This section describes a search for the biaxial strain in the (0001) plane at which the calculated mean nearest-neighbour distance of CoPtO2 (R-3m) equals 1.949 Å within 0.001 Å. All runs used r2SCAN as implemented in the unnamed plane-wave code. Runs are available at 0, +1.5, +3 and +4.5 % and at no other settings.

At 0 %, the calculated value is 1.921 Å. The current value is too low. As stretching a crystal usually moves its atoms apart, the appropriate next setting is +1.5 %, and this yields 1.929 Å.

The last two values, joined by a straight line, point to about +5.2 %. Since +4.5 % is the closest available setting, it was used next and gives 1.949 Å. This lies within the tolerance, and the search ends here.